Pd2Ge (P-62m): finding the share of Ge replaced by Si that gives the wanted lattice parameter a

The question here is which share of Ge replaced by Si gives Pd2Ge (P-62m) a lattice parameter a of 6.608 Å, within 0.009 Å. I calculated it with PBEsol in GPAW 26.7.0. I have 0, 33.3, 66.7 and 100 % to choose from when setting up runs, and nothing in between.

First run: 100 %, result 6.491 Å. Since the starting setting was already an extreme one and the result was too low, I could only move in one direction. The next run, with 66.7 %, gives 6.555 Å. By a straight line through the two latest results the target lies at about 39 %. At 33.3 %, the closest available, I get 6.609 Å. The target of 6.608 Å is met within the tolerance, and the search stops.